The task is to find, among 11 crystals that contain nitrogen, a crystal with a mean nearest-neighbour distance of 2.140 Å within 0.004 Å. We use LDA in Quantum ESPRESSO and treat the candidates one by one. We know the mean atomic mass of all candidates in advance, as the table below shows.

```
candidate          mean atomic mass (u)
NbAlN2 (P-3m1)                     37.0
TaNbVN3 (P-6m2)                    61.1
Ti5NbN6 (P-3m1)                    34.7
VW2N3 (P-6m2)                      76.8
Nb2W3C2N3 (Pm)                     80.3
Al2AsN (P-4m2)                     35.7
Ga3SbN2 (I-4m2)                    59.8
CrN (I4/mmm)                       33.0
ScMn2CrN (P4/mmm)                  44.2
Ti2N (CdI2 type)                   36.6
Mo2N (I4_1/amd)                    68.6
```

The choice of candidates draws on earlier results for crystals that contain nitrogen: within this group, a larger mean nearest-neighbour distance mostly accompanies a higher mean atomic mass.

We begin with CrN, which gives 2.004 Å. This result is too low, so we turn to a crystal with a higher mean atomic mass: Nb2W3C2N3, whose mean atomic mass is 80.3 u. It gives 2.172 Å. A linear estimate from the last two results places the target near a mean atomic mass of 71.3 u. We take Mo2N, the closest of those left at 68.6 u, and obtain 2.061 Å. From a linear estimate through the last two points, the target requires a mean atomic mass near 76.9 u. The nearest remaining candidate is VW2N3, at 76.8 u, which gives 2.113 Å. After four runs, the search ends without a match. The results so far, together with the rule that guides the search, place the wanted crystal at a mean atomic mass between 76.8 u and 80.3 u, but none of the untried candidates falls in that range. The closest result belongs to VW2N3, at 2.113 Å.